# Worked exercise: finding the thickness of a film with (11-20) faces that gives ZrTiN2 (P-6m2) a chosen mean nearest-neighbour distance

We want the thickness of a film with (11-20) faces at which ZrTiN2 (P-6m2) has a mean nearest-neighbour distance of 2.0080 Å. A deviation of up to 0.0040 Å is acceptable. The calculations use PBEsol in VASP 6.6.1. The calculations are limited to the settings 4.6, 6.1, 7.6 and 9.1 Å.

Start with a run at 6.1 Å. This gives 2.0355 Å. We are above the target. To find the direction, we make a second run at 4.6 Å. It yields 2.0099 Å. The tolerance is met. The search took two runs.